For Si3SnO8 (C2) I look for the biaxial strain in the (001) plane that brings the volume per atom to 17.1 Å³ within 0.1 Å³. The runs are PBE calculations done in VASP 6.6.1. I can only run calculations at the following settings: -2, -1, 0, +1 and +2 %.

I start at 0 % and obtain 16.4 Å³. I next try +1 %, because the current value is too low and stretching a crystal usually gives it more volume. The run gives 16.7 Å³. Drawing a straight line through the two latest results, I expect the target at roughly +2.3 %. The nearest setting I can use is +2 %. It gives 17.0 Å³. This result lies close enough to 17.1 Å³, and the search ends after three runs.